At what strain along [010] under uniaxial stress does the transverse strain of TaNbO5 (P2_1/m) come to 0.26 %, within 0.03 %? Calculations with PBE in Quantum ESPRESSO answer this. The available settings are limited to -2.4, -1.2, +1.2 and +2.4 %.

Our first try is at +1.2 %, which gives -0.11 %.

Our current value is too low, and a crystal that is stretched in one direction usually shrinks across it. The search therefore moves to -1.2 %, which gives 0.25 %.

The result falls within the tolerance, so the search is finished after two runs.